### Which of the crystals of space group R3 reaches the wanted mean nearest-neighbour distance

The goal is to find, among 9 crystals of space group R3, one with a mean nearest-neighbour distance of 1.810 Å ± 0.030 Å. Each candidate is calculated with PET-OMAD-S in UPET. Known values of the mean atomic mass for the candidates:

| candidate | mean atomic mass (u) |
|---|---|
| Ga7Sb3As4 | 82.4 |
| Sr3Ga3Si2GeH3 | 50.3 |
| Al3GaO6 | 24.7 |
| MgZnSi2O6 | 24.2 |
| Sc3GaIn2N6 | 43.2 |
| Pd4TeSe7 | 92.2 |
| In6AsP5 | 76.6 |
| Hf6W6BiSb3 | 171.8 |
| YAl3O6 | 26.6 |

Among crystals of space group R3, a higher mean atomic mass has mostly gone with a larger mean nearest-neighbour distance in earlier results. The search uses this to pick candidates.

We start with Sr3Ga3Si2GeH3. Its mean nearest-neighbour distance comes out as 2.104 Å.

That is too high, so a crystal with a lower mean atomic mass comes next: MgZnSi2O6, with a mean atomic mass of 24.2 u. It gives 1.818 Å.

The search therefore ends here, with this crystal as the one sought.